The pressure required for InNi2 (P6_3/mmc) to have a lattice parameter c of 5.163 Å, within a tolerance of 0.003 Å, is found through a series of PET-MAD-S 1.6 calculations in UPET 0.3.1. Calculations are available only at the settings 0, 2, 4 and 6 GPa.

Starting at 4 GPa, the calculation returns 5.116 Å. The value obtained so far is too low. Since pressure usually shortens the lattice parameters, the next run uses 0 GPa, which gives 5.163 Å. This is within the tolerance, and the search ends after two runs.